Search among films that contain aluminium for a set ionisation energy

Using ABINIT 10.8.3 with PBE, candidates among 8 films that contain aluminium are calculated one by one until one has an ionisation energy of 6.180 eV, within 0.070 eV. The crystal structures were relaxed beforehand with PBEsol.

Listed here: band gap for every candidate, taken from earlier calculations.

```
candidate       crystal structure                    film  band gap (eV)
Al2Si2O7(001)                C2/c                   4.4 Å           3.80
AlGa2P3(11-20)               P3m1                   3.9 Å           1.95
Sc5AlN6(10-10)               P31m                   5.4 Å           0.93
Al2O3(0001)                  R-3c                   8.7 Å           4.88
AlP(110)              zinc blende                  11.6 Å           1.24
AlN(110)              zinc blende                   9.3 Å           2.63
AlH3(010)                    Pnnm                   3.7 Å           3.24
Al3InO6(0001)                   –  9 Å, In at the surface           2.11
```

Among films that contain aluminium, a larger band gap mostly goes with a higher ionisation energy, according to earlier results. The choice follows this. First candidate: AlN(110), with an ionisation energy of 5.663 eV. The result lies below the target. The next candidate therefore has a larger band gap: AlH3(010), at 3.24 eV, which gives 6.188 eV. Match found. The search ends with this crystal.